The target is a formation energy of -2.387 eV/atom, within 0.090 eV/atom, and the candidates are 14 crystals that contain germanium. Calculations with r2SCAN in the unnamed plane-wave code are run for one candidate after another.

Previous calculations have determined the mean nearest-neighbour distance of each candidate. These values are collected in the table below.

```
candidate      structure  mean nearest-neighbour distance (Å)
WMoGe                R3m                               2.6676
Ni3RuSiGe3            Pm                               2.3509
Si5GeN8             R-3m                               1.8135
SiGe5N8               Cc                               1.7949
TiNbSi2Ge2          F222                               2.5791
YNbSiGeO8          I-4m2                               1.7617
SiGeO4              P6_3                               1.6295
BeAg2GeS4            I-4                               2.2409
Ca2Ge3O8            C2/m                               1.9379
RuGe           CsCl type                               2.6056
ZnCu2GeTe2Se2         P1                               2.4548
HfGe                Cmcm                               2.6588
ZrMoSi2Ge2          Amm2                               2.7351
CaNiGe            P4/nmm                               2.5942
```

Among crystals that contain germanium, a larger mean nearest-neighbour distance has mostly gone with a higher formation energy in earlier results. This trend guides the choice of candidates.

1. The first calculation is for CaNiGe. Its formation energy comes out as -0.565 eV/atom.
2. Since the value is too high, a candidate with a smaller mean nearest-neighbour distance is chosen next. This is Si5GeN8, whose mean nearest-neighbour distance is 1.8135 Å, and its result is -0.907 eV/atom.
3. The result is above the target. The search therefore moves to a crystal with a smaller mean nearest-neighbour distance, SiGeO4 (1.6295 Å), which gives -2.346 eV/atom.

The search is complete after three runs, because this crystal matches the target within the tolerance.